This search aimed to find the biaxial strain in the (0001) plane that brings the maximum zone-centre phonon frequency without LO shift of AlGaSbAs (R3m) to 310.2 cm⁻¹, within 0.8 cm⁻¹. All runs used PBE in VASP. Runs were only possible at -2, -1, 0, +1 and +2 %.

A first run was made at 0 % and gave 312.5 cm⁻¹. Because the value was too high and one run gave no direction, we made a second run at +2 %. It came out at 308.4 cm⁻¹. Following a straight line through the last two points, the target should be reached near +1.1 %. We used +1 %, the nearest available setting, and obtained 310.4 cm⁻¹. It lay within the tolerance, and the search stopped there.

For reference, all runs are given below in the order in which they were performed.

| strain (%) | max. phonon at Γ, no LO shift (cm⁻¹) |
|---|---|
| 0 | 312.5 |
| 2 | 308.4 |
| 1 | 310.4 |